Mean nearest-neighbour distance of AlInO3 (R3) as a function of biaxial strain in the (0001) plane

The aim is to find the biaxial strain in the (0001) plane at which AlInO3 (R3) has a mean nearest-neighbour distance of 1.9823 Å, within 0.0010 Å. The mean nearest-neighbour distance is calculated with PBEsol in VASP. The available settings are limited to 0, +0.75, +1.5 and +2.25 %.

We start at +1.5 %, which gives 1.9736 Å. The value so far is too low. Since stretching a crystal usually moves its atoms apart, the next setting is +2.25 %, which gives 1.9825 Å. The result lies within the tolerance, so the search stops here.